### Pressure and the change in volume per atom of Al6Cu2Ir (P2/m)

Using VASP with r2SCAN, runs for Al6Cu2Ir (P2/m) at different values of pressure are made until the change in volume per atom comes within 0.400 % of -10.047 %. Runs can be done at 4, 8, 12 and 16 GPa only.

First run at 4 GPa: -3.159 %. With the starting run at the edge of the range and its value too high, all remaining candidates lie on one side. Result for 12 GPa: -8.234 %. Fitting a straight line to the last pair of runs points to about 14.9 GPa. At 16 GPa, the nearest setting on offer, the result is -10.326 %. Close enough to -10.047 %. Done after three runs.